Calculations with PET-OMat-S in UPET are used to find a suitable thickness of a film with (001) faces for HfC (rock salt). The target is a mean nearest-neighbour distance of 2.2916 Å. The tolerance is 0.0010 Å. The available settings are limited to 7, 11.6, 16.3 and 20.9 Å.

The starting setting is 11.6 Å. The calculated value there is 2.2801 Å. This value is too low. A single run does not show which direction raises it. A second run is therefore made at 20.9 Å. It gives 2.2910 Å. This value lies within the tolerance. The search is complete after two runs.